## The volume per atom of Sc2GaN3 (Immm) as a function of strain along [100] under uniaxial stress

Using PBEsol in VASP 6.6.1, we look for the strain along [100] under uniaxial stress at which Sc2GaN3 (Immm) reaches a volume per atom of 10.901 Å³, allowing a deviation of 0.010 Å³. It is worth keeping in mind that the runs are limited to a fixed set of settings, namely 0, +1.2, +2.4 and +3.6 %.

A first calculation at 0 % yields 10.678 Å³. Our current result is too low. We know from physics that stretching a crystal usually gives it more volume. This points to +1.2 % as the next setting, and the calculation gives 10.751 Å³.

Drawing a straight line through the last two results, we expect the target near +3.7 %. We run the closest available setting, +3.6 %, and obtain 10.901 Å³. This is within the tolerance of the target, so the search ends here.